## Tuning the uniaxial stress of SiC (P-6m2) by strain along [1-100] under uniaxial stress

Runs with r2SCAN+rVV10 in VASP are used to pin down the strain along [1-100] under uniaxial stress at which the uniaxial stress of SiC (P-6m2) equals 10.04 GPa, to within 1.00 GPa. Worth bearing in mind that runs are limited to -2, -1, +1 and +2 %.

A first calculation at +1 % comes out at 4.88 GPa. Because more stretching needs more tensile stress, and the current value is too low, +2 % is the setting to try next. It gives 9.71 GPa. That is near enough to 10.04 GPa. Search finished after two runs.